### Adjustment of biaxial strain in the (0001) plane toward a set band gap for RbBrO3 (R3m)

At which biaxial strain in the (0001) plane does the band gap of RbBrO3 (R3m) come to 3.589 eV, within 0.005 eV? This was answered with WC calculations in GPAW 26.7.0. Runs were possible only at -1, -0.5, 0, +0.5 and +1 %.

The first run, at -0.5 %, gave 3.573 eV. The value was below the target. With a single run the direction was unknown, so a second run followed at +0.5 %, giving 3.627 eV.

The last two results, joined by a straight line, pointed to about -0.20 %. The nearest setting was 0 %, which gave 3.600 eV. The target, 3.589 eV, was bracketed by -0.5 % and 0 % but not reached within the tolerance by either. Of the two, 0 % was closer and gave 3.600 eV. On a straight line between the results, the target fell at about -0.20 %.